This memo sets out a search among 11 crystals of two elements for an electronic permittivity of 3.9 within 0.1, calculating one candidate at a time with PBEsol in the unnamed code. The table below lists the band gap of every candidate, as obtained in earlier calculations.

| candidate | band gap (eV) |
|---|---|
| MgO (wurtzite) | 3.36 |
| BeO (zinc blende) | 6.70 |
| GeO2 (P2_1/c) | 3.08 |
| ThO2 (I4_1/amd) | 3.02 |
| SiO2 (C222_1) | 5.59 |
| PbBr2 (Pnma) | 3.05 |
| Ta2O5 (C2/c) | 3.16 |
| CaCl2 (Pnnm) | 5.36 |
| Lu2O3 (P-3m1) | 3.82 |
| AlAs (zinc blende) | 1.34 |
| LaCl3 (P6_3/m) | 3.89 |

The selection draws on earlier results for crystals of two elements, in which a larger band gap has mostly been accompanied by a lower electronic permittivity. First candidate: MgO, giving an electronic permittivity of 3.1. Next comes ThO2, chosen for its smaller band gap of 3.02 eV because the last result was too low, and it yields 3.9. This crystal fits the target, and the search stops here.